Identifying a crystal with a set maximum zone-centre phonon frequency without LO shift among crystals that contain nickel

Among 10 crystals that contain nickel, we search for one with a maximum zone-centre phonon frequency without LO shift of 299.2 cm⁻¹ within 9.0 cm⁻¹. Candidates are computed one by one using PBEsol in VASP 6.6.1.

The table below lists the known mean atomic mass of every candidate.

| candidate | structure | mean atomic mass (u) |
|---|---|---|
| NiAg | R-3m | 83 |
| Co3Ni | P4/mmm | 59 |
| TiNiSi2 | P4/mmm | 41 |
| ZnNiPb2 | P-3m1 | 135 |
| Mn2FeNi | P4/mmm | 56 |
| CrNiSe2 | P-3m1 | 67 |
| MnNiF4 | Cmmm | 32 |
| InNi3Bi | P-6m2 | 100 |
| NiAuO2 | R-3m | 72 |
| CaNi2Ge2 | I4/mmm | 61 |

For crystals that contain nickel, earlier results show that a higher mean atomic mass mostly goes with a lower maximum zone-centre phonon frequency without LO shift. This trend guides the choice of the next candidate.

First in line is TiNiSi2, with a maximum zone-centre phonon frequency without LO shift of 410.9 cm⁻¹. Next is CrNiSe2, whose mean atomic mass of 67 u is higher. Its result is 217.9 cm⁻¹. A straight line through the last two results puts the target at a mean atomic mass of about 56 u. Closest among those left is Mn2FeNi (56 u), which gives 298.9 cm⁻¹. With this, the crystal sought is found after three runs.